Elastic constant C12 search among crystals that contain chlorine

Candidates: 12 crystals that contain chlorine. Target elastic constant C12 16 GPa ± 1 GPa. One calculation per candidate, PBE, SIESTA. From earlier calculations, formation energy is already available for each candidate:

```
candidate	structure	formation energy (eV/atom)
Cu4Br3Cl	Pm-3m	-0.2108
LiCl	rock salt	-1.9714
Au2BrCl	P4/mmm	0.2163
NaLiBrCl	R3m	-1.9392
CdPtCl6	R-3	-0.8447
KTlCl2	P-3m1	-1.7176
ZrNbCl6	Fm-3m	-1.5408
Cs5ICl4	P4/mmm	-2.0737
Tl3Br2Cl	P-6m2	-1.0482
Rb5ICl4	P4/mmm	-1.9775
K5ICl4	P4/mmm	-1.9413
ZrTaCl6	Fm-3m	-1.4482
```

Previous results for crystals that contain chlorine: higher formation energy, mostly higher elastic constant C12. Used to order the candidates.

Run 1, Cu4Br3Cl: elastic constant C12 42 GPa. Above target. The next candidate, ZrNbCl6, has a lower formation energy of -1.5408 eV/atom and returns 15 GPa. This is the crystal sought. Search closed.